The task is to find which of 9 crystals that contain tantalum reaches a minimum direct gap of 3.12 eV ±0.06 eV. Candidates are run one by one with SCAN+rVV10 in VASP.

Previous calculations provide the mean nearest-neighbour distance for each candidate, listed below.

| candidate | structure | mean nearest-neighbour distance (Å) |
|---|---|---|
| NaTaO3 | cubic perovskite | 2.13 |
| KTaO3 | cubic perovskite | 2.15 |
| ScTaSn2O6 | Fm-3m | 2.16 |
| Ta2O5 | Cmmm | 1.93 |
| LaTaSn2O6 | Fm-3m | 2.22 |
| TaAgO3 | cubic perovskite | 2.14 |
| TaIrGe | half-Heusler | 2.56 |
| ScTaPb2O6 | Pmm2 | 2.04 |
| TaPb2BiO6 | Pmm2 | 2.08 |

Going by past results for crystals that contain tantalum, those with a larger mean nearest-neighbour distance mostly show a smaller minimum direct gap, and the candidate is chosen accordingly.

1. First up: TaPb2BiO6, giving 1.76 eV.
2. As the value fell short of the target, Ta2O5, whose mean nearest-neighbour distance is smaller at 1.93 Å, was calculated next and gave 3.28 eV.
3. Too high. A larger mean nearest-neighbour distance should help, so ScTaPb2O6 (2.04 Å) comes next and yields 3.08 eV.

That is the one, so no further candidates need to be checked.